The lattice parameter a of 16 crystals with the rock-salt structure is to be calculated with RPBE in VASP 6.6.1, one candidate at a time, until one meets 6.06 Å within 0.09 Å. The mean atomic mass is already known for every candidate and is listed in the table below.

| candidate | mean atomic mass (u) |
|---|---|
| CaO | 28.04 |
| CdS | 72.23 |
| GaN | 41.87 |
| AlN | 20.49 |
| TiTe | 87.73 |
| GaBi | 139.35 |
| HfN | 96.25 |
| BaO | 76.66 |
| CaSe | 59.52 |
| NaCl | 29.22 |
| CdO | 64.20 |
| CaS | 36.07 |
| LiF | 12.97 |
| SrO | 51.81 |
| InTe | 121.21 |
| BiTe | 168.29 |

Since earlier results for crystals with the rock-salt structure show a higher mean atomic mass mostly accompanying a larger lattice parameter a, the search among them relied on this tendency.

Starting with BiTe, the calculated lattice parameter a is 6.57 Å. The value exceeds the target, so the next candidate has a lower mean atomic mass. This is GaBi, with 139.35 u, and it gives 6.06 Å. This is the crystal that was sought, and the search ends here.